# CaCN2 (R-3m): finding the biaxial strain in the (0001) plane that gives the wanted in-plane stress

For CaCN2 (R-3m), which biaxial strain in the (0001) plane gives an in-plane stress of 1.016 GPa? A result within 0.100 GPa counts. We find out with SevenNet-0 in SevenNet. Pick from -1, -0.5, +0.5 and +1 %. Those are the only settings we can run.

At -1 %, the first run gives -1.091 GPa. With the value too low, we look to what we know: more stretching needs more tensile stress. This points to +0.5 %, which gives 0.539 GPa.

A straight line through the last two runs reaches the target at about +0.94 %. The nearest available setting is +1 %. It gives 1.036 GPa. This is close enough to the target of 1.016 GPa, and we stop after three runs.